## Identifying a crystal with a prescribed maximum zone-centre phonon frequency without LO shift among crystals of space group Pnnm

Which of 12 crystals of space group Pnnm has a maximum zone-centre phonon frequency without LO shift of 375 cm⁻¹, within a tolerance of 30 cm⁻¹? To answer this, the maximum zone-centre phonon frequency without LO shift of individual candidates is calculated in turn with PBEsol in VASP.

The following table lists the mean nearest-neighbour distance of the candidates, taken from earlier calculations.

<table>
<tr><th>candidate</th><th>mean nearest-neighbour distance (Å)</th></tr>
<tr><td>RuSe2</td><td>2.44</td></tr>
<tr><td>CaCl2</td><td>2.72</td></tr>
<tr><td>CuAuSn2</td><td>2.67</td></tr>
<tr><td>CoB4</td><td>1.77</td></tr>
<tr><td>GaS</td><td>2.33</td></tr>
<tr><td>FeP2</td><td>2.22</td></tr>
<tr><td>RuAs2</td><td>2.43</td></tr>
<tr><td>OsAs2</td><td>2.44</td></tr>
<tr><td>Mg2C3</td><td>1.67</td></tr>
<tr><td>RuP2</td><td>2.27</td></tr>
<tr><td>RuSb2</td><td>2.61</td></tr>
<tr><td>CuSe2</td><td>2.42</td></tr>
</table>

Among crystals of space group Pnnm, a larger mean nearest-neighbour distance has generally been found to accompany a lower maximum zone-centre phonon frequency without LO shift in earlier results. The selection of candidates is guided accordingly.

The first candidate is CoB4, with a maximum zone-centre phonon frequency without LO shift of 916 cm⁻¹.

This value is too high, so a crystal with a larger mean nearest-neighbour distance is considered next: FeP2, whose mean nearest-neighbour distance is 2.22 Å. It gives 493 cm⁻¹.

A linear estimate from the last two results puts the target near a mean nearest-neighbour distance of 2.35 Å. The closest remaining candidate is GaS (2.33 Å), which yields 388 cm⁻¹.

This crystal is therefore the one that was sought, and the search ends after three runs.